For CoAg (R-3m), the surface energy depends on thickness of a film with (11-20) faces. Which value gives 1.04 J/m², within 0.01 J/m²? PBE calculations in GPAW 26.7.0 decide. Each run must use one of the listed settings. These are 5.4, 6.8, 8.1 and 9.5 Å.

At 5.4 Å, the first run gives 1.13 J/m². At the end of the range, the first run gave a value that is too high. That leaves settings on one side only. Next is 6.8 Å, which gives 1.08 J/m².

The change helped, but the target is not reached yet. Next is 8.1 Å, further along. It gives 1.06 J/m². That step went the right way, but not far enough. So 9.5 Å, further on, comes next. It gives 1.04 J/m². This is within the tolerance. The search ends.